### Search among crystals that contain tungsten for a specified Young's modulus

This memo reports a search among 13 crystals that contain tungsten for one with a Young's modulus of 226.4 GPa, to within 20.0 GPa. Candidates are calculated one after another with PET-OMat-S using UPET 0.3.1. For each candidate, the formation energy is already known from earlier calculations:

```
candidate         formation energy (eV/atom)
TaW2MoCN3 (P3m1)                     -0.4750
ZnWSe4 (Pnc2)                        -0.1758
Nb2Co9W (R3m)                        -0.1433
NbVWSi6 (I4mm)                       -0.3867
VWGe4 (Pmc2_1)                       -0.0317
HfV2WN2 (P4mm)                       -0.7544
TiWN (P3m1)                          -0.8112
TaW2C3 (P-6m2)                       -0.2282
PtW (P4/nmm)                         -0.2011
AgPtW2 (Pmm2)                         0.2371
Hf2TaW2C5 (C2/m)                     -0.4853
Nb3Co6NiW3 (Cm)                      -0.1165
NbW2Mo2 (Fmm2)                       -0.0364
```

Earlier results for crystals that contain tungsten show that those with a higher formation energy mostly have a lower Young's modulus. This guides the choice of candidates.

First up is TiWN, at 288.7 GPa. That is too high, so a crystal with a higher formation energy is next: HfV2WN2, with a formation energy of -0.7544 eV/atom. It gives 309.4 GPa. Against expectation, HfV2WN2 lands further from the target. Formation energy alone does not decide the outcome, and the search goes on. Next, TaW2MoCN3, picked for its higher formation energy of -0.4750 eV/atom because the last value was too high. It returns 544.2 GPa. Contrary to the trend, TaW2MoCN3 moves the result away from the target. The search proceeds with formation energy as a rough guide only. With the result too high, the search moves to AgPtW2, whose formation energy is 0.2371 eV/atom, a higher value. It yields 157.3 GPa. That is too low, so a crystal with a lower formation energy is next: VWGe4, with a formation energy of -0.0317 eV/atom. It gives 234.6 GPa. This is the crystal the search was looking for, so it ends here.